### Screening crystals of space group C2 for a target maximum zone-centre phonon frequency without LO shift

Calculations with MACE-MPA-0 in MACE are run on one candidate at a time to find which of 8 crystals of space group C2 has a maximum zone-centre phonon frequency without LO shift of 759.1 cm⁻¹, within 20.0 cm⁻¹.

Earlier calculations give the following volume per atom for each candidate.

| candidate | volume per atom (Å³) |
|---|---|
| TaNbAg2O6 | 16.8 |
| ZrTiGe4O12 | 14.1 |
| Pd5PtC2 | 13.6 |
| WSnO5 | 12.4 |
| Mg2Ge2Sb3P | 29.0 |
| GaInTeSe | 31.2 |
| MgZn4CdSe6 | 25.3 |
| LiAl4Ag3O8 | 13.0 |

In crystals of space group C2, as earlier results show, a lower maximum zone-centre phonon frequency without LO shift mostly accompanies a larger volume per atom. The search uses this as a guide.

Candidate one is WSnO5: 891.6 cm⁻¹.

The last result is too high, so a crystal with a larger volume per atom comes next: TaNbAg2O6, at 16.8 Å³. It gives 687.9 cm⁻¹.

A straight line through the last two results puts the target at a volume per atom of about 15.3 Å³. Of those left, ZrTiGe4O12 comes nearest (14.1 Å³) and gives 854.7 cm⁻¹.

Search closed without a match. On the results so far and the rule guiding the search, the wanted crystal should have a volume per atom between 14.1 Å³ and 16.8 Å³, but none of the untried candidates falls within that range. The nearest result was that of TaNbAg2O6, at 687.9 cm⁻¹.